### Screening films with (110) faces by ionisation energy

We search 13 films with (110) faces for an ionisation energy of 8.24 eV, with a tolerance of 0.07 eV. Candidates are calculated one by one using MS2 in GPAW. Structure relaxation was done separately, with PBE, before these runs. The table below lists the band gap of each candidate from earlier calculations.

```
candidate     crystal structure    film  band gap (eV)
ZnS(110)            zinc blende   9.6 Å          2.670
GaP(110)            zinc blende  11.7 Å          1.412
LiZnN(110)         half-Heusler  10.4 Å          0.525
GaAs(110)           zinc blende   4.1 Å          1.694
ZrSnSe4(110)               Imma   8.2 Å          0.591
AlP(110)            zinc blende   9.7 Å          1.390
Cs2GeF6(110)              Fm-3m   9.7 Å          6.355
KCl(110)              CsCl type  16.3 Å          4.827
AlAs(110)           zinc blende  18.2 Å          1.284
PbTe(110)             rock salt  11.6 Å          0.404
AlCuTe2(110)              I-42d  10.8 Å          1.071
LiGaS2(110)               I-42d  10.0 Å          3.168
Ga2SbP(110)              Pmn2_1  10.7 Å          1.075
```

For films with (110) faces, earlier results link a larger band gap to a higher ionisation energy in most cases. The choice of candidates follows this rule.

First we calculate GaAs(110): the ionisation energy is 5.42 eV. The value is too low. Cs2GeF6(110), with a larger band gap of 6.355 eV, comes next and gives 8.26 eV. With this result the target of 8.24 eV is met, and the search among the crystals is complete.